Matching a target density within crystals of space group Pmmm

We search 9 crystals of space group Pmmm for a density of 5.684 g/cm³ within 0.200 g/cm³, computing one candidate at a time with SevenNet-l3i5 in SevenNet 0.13.0.

The table gives the mean atomic mass, already known, for every candidate.

```
candidate,mean atomic mass (u)
HfV3O8,38.3
Al4CoNi2Cu,43.5
AlCuPbAs2,89.5
KNaNbVO6,30.2
Pd2Pt2SiGe,117.3
HfTa3O8,70.8
AlCuAgPt,98.4
HfNb3O8,48.8
ZrSiGe2O8,32.7
```

We pick candidates with a simple rule that holds for crystals of space group Pmmm: a higher mean atomic mass usually comes with a higher density.

The search begins with Al4CoNi2Cu. The calculation yields a density of 5.903 g/cm³. Too high, so you choose ZrSiGe2O8, whose mean atomic mass is lower at 32.7 u. The calculation gives 5.239 g/cm³. A straight line through the two latest results reaches the target at a mean atomic mass of about 39.9 u. The best match left is HfV3O8 (38.3 u), and it yields 5.820 g/cm³. The value is close enough to 5.684 g/cm³, so this crystal is the answer.